Searching over pressure for a target band gap in InAgO2 (R-3m)

Using HSE06@PBE in GPAW 26.7.0, I searched for the pressure that brings the band gap of InAgO2 (R-3m) to 1.74 eV, within 0.01 eV. The structures used here had already been relaxed with PBEsol. The available settings are 0, 5, 10 and 20 GPa. No runs are possible between or beyond these values.

The first run, at 0 GPa, gave 1.52 eV. Starting from the extreme setting gave a result below the target, so there was only one direction left to go. I moved to 10 GPa, and the result was 1.66 eV. Drawing a straight line through the last two results, I expected the target near 15.7 GPa. The closest setting I could use was 20 GPa, which gave 1.74 eV. Since this lies within the tolerance, no further runs were needed. The search took three runs in total.